Finding the biaxial strain in the (0001) plane that gives WMoSe4 (P-6m2) a desired minimum direct gap

To find out which biaxial strain in the (0001) plane gives WMoSe4 (P-6m2) a minimum direct gap of 1.500 eV, within 0.030 eV, we carry out a series of rev-vdW-DF2 calculations in Quantum ESPRESSO. Calculations are available only at the following settings: -3.6, -2.4, -1.2 and 0 %.

At −1.2 %, the first run gives 1.420 eV. Being below the target, this result calls for a second run to find the trend. At −2.4 % we obtain 1.552 eV. The search ends without a match. The target of 1.500 eV lies between the results for −2.4 % and −1.2 %, two neighbouring settings, yet neither is close enough. Of the two, −2.4 % comes nearest, with 1.552 eV. Interpolating linearly between them places the target at roughly −1.9 %.